The aim is to find the strain along [0001] under uniaxial stress at which the minimum direct gap of Sc2InN3 (P-3m1) reaches 2.595 eV, to within 0.010 eV. This is answered with r2SCAN calculations in the unnamed code. Calculations can be run only at the following settings: -2, -1, 0, +1 and +2 %.

At +1 %, the starting point, the result is 2.430 eV.

That is too low, but which way to go is not yet known from one run. A trial at 0 % gives 2.497 eV.

On a linear estimate from the two most recent runs, the target lies near -1.5 %. A run at -1 %, the nearest available setting, gives 2.553 eV.

A straight line through the last two runs reaches the target at about -1.8 %. The nearest available setting is -2 %, which gives 2.599 eV.

The search therefore stops at -2 %, where the value of 2.599 eV meets the target of 2.595 eV. In all, four runs were needed.